# Search over strain along [001] under uniaxial stress for the target mean nearest-neighbour distance of TiSiGe (F222)

At which strain along [001] under uniaxial stress does the mean nearest-neighbour distance of TiSiGe (F222) come to 2.565 Å, within 0.002 Å? Calculations with PET-OMat-S in UPET 0.3.1 answer this. Only the settings -3, -2, -1 and 0 % can be run.

The first run, at −3 %, gives 2.551 Å. Status: too low. Because stretching a crystal usually moves its atoms apart, the search moves to −2 %, which yields 2.566 Å. This satisfies the tolerance, so no further runs are needed. Total: two runs. By interpolation between the runs, exactly 2.565 Å corresponds to about −2.07 %.